Matching a desired transverse speed of sound within a set of crystals of space group P3m1

This section shows how to search a set of 13 crystals of space group P3m1 for a transverse speed of sound of 3.78 km/s, within 0.09 km/s. The transverse speed of sound of each candidate is calculated in turn with PBEsol in the unnamed code.

To guide the search we use the mean atomic mass, which is known for each candidate and shown in the following table.

```
candidate      mean atomic mass (u)
Mg3TeSeS                      51.92
Si7Ge5                        46.65
Ta3NbC2                      109.96
AlIn5As3N3                    72.32
InCuAuSb                     124.27
TaMoCS                        80.24
ZrMoN                         67.06
TiTaSi2C4                     41.63
TiNb4CN4                      48.75
GaIn2As3                      87.35
FeCoNi                        57.82
Zn5CdSe2S4                    60.46
YSc3Al4In4N12                 39.96
```

Within crystals of space group P3m1, earlier results show that the transverse speed of sound is mostly lower when the mean atomic mass is higher. This observation guides the choice that follows.

1. The first candidate is GaIn2As3, with a calculated transverse speed of sound of 2.33 km/s.
2. Since the value is too low, the next candidate should have a lower mean atomic mass. We take TiNb4CN4 (48.75 u) and find 4.94 km/s.
3. If we draw a straight line through the last two results, we expect the target near a mean atomic mass of 65.91 u. The closest remaining crystal is ZrMoN (67.06 u), which yields 3.76 km/s.

Its value matches the target of 3.78 km/s within the tolerance, so this crystal is the one we sought.